The question is which biaxial strain in the (001) plane gives WP2 (Cmc2_1) an in-plane stress of -4.075 GPa, with a tolerance of 0.800 GPa. Runs with PBEsol in the unnamed code settle it. We can run the calculation only at -2, -1, +1 and +2 %.

A first calculation at +1 % returns 4.063 GPa.

So far the value is too high. Given that more stretching needs more tensile stress, the search turns to -2 %, where the calculation yields -8.837 GPa.

A straight line through the last two runs reaches the target at about -0.9 %. The nearest available setting is -1 %, and it gives -4.306 GPa.

This meets the target -4.075 GPa within the tolerance and ends the search after three runs.